# Search over strain along [1-100] under uniaxial stress for a prescribed density of Mg4Zn3O7 (R-3m)

At which strain along [1-100] under uniaxial stress does the density of Mg4Zn3O7 (R-3m) come to 5.033 g/cm³ within 0.008 g/cm³? This was determined from a series of PBEsol calculations performed with VASP 6.6.1. Runs are available at -1.5, 0, +1.5 and +3 % and at no other settings.

Starting at 0 %, we obtain 5.051 g/cm³. The value obtained so far is too high. Since stretching a crystal usually lowers its density, the next run was made at +3 %, which gives 4.973 g/cm³. Since the target is bracketed by the runs at 0 % and +3 %, the next calculation was made at +1.5 %, within this interval, and yields 5.013 g/cm³. Neither 0 % nor +1.5 %, which are neighbours among the available settings, gives a result within the tolerance, although the target of 5.033 g/cm³ lies between the two. The closer is 0 %, at 5.051 g/cm³. A straight-line estimate between the two results places the target at approximately +0.7 %.